Using r2SCAN in the unnamed code, we look for the share of Ga replaced by Al that brings the mean nearest-neighbour distance of Ga2AsP (P2_1/m) to 2.360 Å, with a tolerance of 0.001 Å. The available settings are limited to 0, 25, 62.5, 75 and 100 %.

The first calculation is done at 75 %. It comes out at 2.367 Å.

Too high so far. To see which way the value moves, we make a second run at 62.5 %, which gives 2.365 Å.

A linear estimate from the last two runs points to about 31 %. The nearest setting we can use is 25 %, and it gives 2.359 Å.

That is within the tolerance, so the search ends here.

The following table gathers every run described so far, listed in the order they were made.

```
share replaced (%)  mean nearest-neighbour distance (Å)
75                                                2.367
62.5                                              2.365
25                                                2.359
```